**A worked example: the Fermi velocity of NbVSiC (R3m) as a function of the biaxial strain in the (0001) plane**

Suppose we need the Fermi velocity of NbVSiC (R3m) to be 3.387 ×10⁵ m/s, to within 0.006 ×10⁵ m/s. At which biaxial strain in the (0001) plane does that happen? Calculations with LDA in VASP can tell us. One detail to keep in mind is that the crystal structures were relaxed with PBE before these calculations were made. For this question, the allowed settings are -1.5, -1, -0.5 and 0 %. A run at any other setting is not possible.

The first calculation, at 0 %, gives 3.426 ×10⁵ m/s. The first run already used a setting at the end of the range, and its value came out too high. That leaves only the settings on one side of it, so the next run uses -0.5 %. It gives 3.385 ×10⁵ m/s. Here the result matches the target of 3.387 ×10⁵ m/s within the tolerance, and the search ends. For a finer answer, interpolation between the runs puts exactly 3.387 ×10⁵ m/s at roughly -0.476 %.